A volume per atom of 25.12 Å³, within 0.60 Å³, is sought among 15 crystals of space group Cmc2_1. The volume per atom of each candidate is obtained separately from a GFN1-xTB calculation in tblite.

What is known beforehand is the mean atomic mass of each candidate, as given below.

| candidate | mean atomic mass (u) |
|---|---|
| B3AsP2 | 28.2 |
| Ga4SbAs3 | 78.2 |
| Ga2InAs3 | 79.8 |
| Si2Ge3Sn | 65.5 |
| B3As2N | 32.7 |
| In3As2P | 87.5 |
| Al3As2P | 43.6 |
| Si5Sn | 43.2 |
| Al3AsP2 | 36.3 |
| Al2GaAs3 | 58.1 |
| SiGe3Sn2 | 80.6 |
| B3PN2 | 15.2 |
| Ga2InP3 | 57.9 |
| AlGa2P3 | 43.2 |
| Al2GaP3 | 36.1 |

Among crystals of space group Cmc2_1, a higher mean atomic mass has generally gone together with a larger volume per atom in earlier results, which helps to decide which candidate to try. Starting with Al2GaAs3, the calculation gives 22.41 Å³. Since the result lies below the target, the next candidate should have a higher mean atomic mass. The crystal Si2Ge3Sn, with 65.5 u, gives 24.40 Å³. As the result is too low, the search moves to a higher mean atomic mass and takes Ga4SbAs3 (78.2 u), which comes out at 25.25 Å³. The value is close enough to the target of 25.12 Å³, so the search ends with this crystal.